# The minimum direct gap of NaBiBr2F2 (P4mm) as a function of biaxial strain in the (001) plane: locating a target value

At which biaxial strain in the (001) plane does NaBiBr2F2 (P4mm) reach a minimum direct gap of 1.65 eV, within 0.02 eV? We determine this by PBE+D4 calculations with VASP. Before these calculations, all structures were relaxed with PBE. For this question, only the settings -1, 0, +1 and +2 % are open to us in the runs.

We start at 0 % and obtain 1.55 eV. This is too low, and one point alone does not tell us which way to move. The second run, at -1 %, gives 1.42 eV.

A straight line through the two latest points gives about +0.8 %. We run the nearest available setting, +1 %, and get 1.64 eV. Since this value is within the tolerance, we stop here, after three runs.